### Maximum zone-centre phonon frequency without LO shift of ThGa2 (P6/mmm) as a function of biaxial strain in the (0001) plane

This section determines, by PBEsol calculations in the unnamed plane-wave code, the biaxial strain in the (0001) plane that brings the maximum zone-centre phonon frequency without LO shift of ThGa2 (P6/mmm) to 257 cm⁻¹ within 2 cm⁻¹. Only the settings -1.5, -0.75, 0, +0.75 and +1.5 % can be computed.

Starting at 0 %, the result is 266 cm⁻¹. The value exceeds the target, and the direction of the dependence is not yet known. A second run at -0.75 % gives 276 cm⁻¹.

A straight line through the last two runs reaches the target at about +0.68 %. The nearest available setting is +0.75 %, which gives 257 cm⁻¹. The result lies within the tolerance, so the search ends here.